Search over pressure for a target onset of strong absorption in GeCl3 (R-3)

This section describes a search for the pressure that brings the onset of strong absorption of GeCl3 (R-3) to 5.594 eV, within a tolerance of 0.008 eV. All runs used r2SCAN+D3(BJ) (shifted to the PBEsol0 gap) in VASP. Only the settings 0, 1, 2, 3 and 4 GPa are accessible in these calculations.

We started at 0 GPa, which gives 5.569 eV. Because the first run was made at an extreme setting and its value came out too low, the search can move in one direction only. With 1 GPa, the result is 5.596 eV. This is within the tolerance, so the search is complete. Interpolation between the runs suggests that the value equals 5.594 eV at about 0.93 GPa.